The goal is an effective hole mass of 0.92 mₑ, within 0.01 mₑ, for CsBaI3 (Pnma). The setting to adjust is the share of Cs replaced by Rb, and each run uses PBEsol in GPAW. Runs can only be set up at the following settings: 25, 50, 75 and 100 %.

Starting at 75 %, the result is 0.95 mₑ. Next, to find out which way to move from a value that is too high, we run at 100 %: 0.92 mₑ. Since this is within the tolerance, no further runs are needed. In total the search took two runs.